## Finding a crystal with a given longitudinal speed of sound among crystals that contain strontium

Among 12 crystals that contain strontium, we look for a longitudinal speed of sound of 5.43 km/s with a tolerance of 0.09 km/s. The longitudinal speed of sound of each candidate is calculated with rigid-ion Morse in LAMMPS, one at a time. Earlier calculations give the mean nearest-neighbour distance of each candidate, as listed below.

| candidate | structure | mean nearest-neighbour distance (Å) |
|---|---|---|
| SrSc2ZrO6 | Pmc2_1 | 2.1265 |
| Sr3ZrTiO7 | I4mm | 2.1446 |
| Sr3TiSnO7 | I4mm | 2.1343 |
| SrZnO2 | P4/mmm | 2.4060 |
| BaSr2O3 | Cmcm | 2.5955 |
| Sr3ZrTi2O9 | P-3m1 | 2.1326 |
| Sr4ZrTi3O12 | Im-3m | 2.1234 |
| BaSr2Zr3O9 | P4/mmm | 2.2551 |
| SrZnSi2O6 | C2/c | 1.7252 |
| Ba3SrZr4O12 | Im-3m | 2.2663 |
| BaSrZr2O6 | Pmma | 2.2362 |
| BaSr2Ti3O9 | P-3m1 | 2.1335 |

Earlier results for crystals that contain strontium show that those with a larger mean nearest-neighbour distance mostly have a lower longitudinal speed of sound. This rule guides the choice of the next candidate. First, Sr4ZrTi3O12 is calculated. The result is a longitudinal speed of sound of 7.66 km/s. The value exceeds the target, so a crystal with a larger mean nearest-neighbour distance comes next. For BaSr2O3, with 2.5955 Å, the result is 4.48 km/s. Linear estimate: a mean nearest-neighbour distance of about 2.4545 Å. Nearest candidate left: SrZnO2, with 2.4060 Å. Result: 5.44 km/s. The result for SrZnO2, 5.44 km/s, meets the target. In total, three runs were made.